Our task concerns CdO (rock salt). We look for the share of Cd replaced by Sr at which its shear modulus is 49.3 GPa, within 0.5 GPa. The calculations use PBEsol and run in VASP. Keep in mind that only a few settings are available. They are 0, 25, 50, 75 and 100 %.

First we try 50 %. We obtain 58.9 GPa.
The target is lower than this. With only one run, the direction is unknown. So we also calculate at 75 %, which yields 59.3 GPa.
The result moved in the wrong direction. The next run is on the other side, at 0 %. It gives 49.0 GPa.
We have hit the target within the tolerance. The search is over.